For InTe (I4/mcm), we search for the biaxial strain in the (100) plane that gives a volume per atom of 33.48 Å³ within 0.05 Å³, calculating each setting with PET-OMat-S in UPET 0.3.1. Keep in mind that calculations are available only at -2.4, -1.6, -0.8 and 0 %, so the answer has to be one of these settings.

Starting at -1.6 %, we find 33.22 Å³. So far the result is too low. Recall that stretching a crystal usually gives it more volume. Following that, we try -0.8 % next and obtain 33.51 Å³. This is within the tolerance, so the search stops here. The exact target of 33.48 Å³ would lie at about -0.883 %, according to an interpolation between the runs.